This part of the report searches for the thickness of a film with (110) faces that gives Ga2RhRu (Heusler) a density of states near the Fermi level of 0.57 states/eV per atom, within 0.04 states/eV per atom, based on calculations with PBE in FLEUR. All calculations were done on structures that had previously been relaxed with PBEsol. Only the settings 4.2, 6.3, 8.5 and 10.6 Å were available for the runs.

At 10.6 Å, the first calculation gives 0.46 states/eV per atom.

A value below the target was obtained in the first run, which used a setting at one end of the range. The search is therefore continued on the one remaining side, with 8.5 Å. The result is 0.58 states/eV per atom.

This value is sufficiently close to the target, and so no further runs were needed.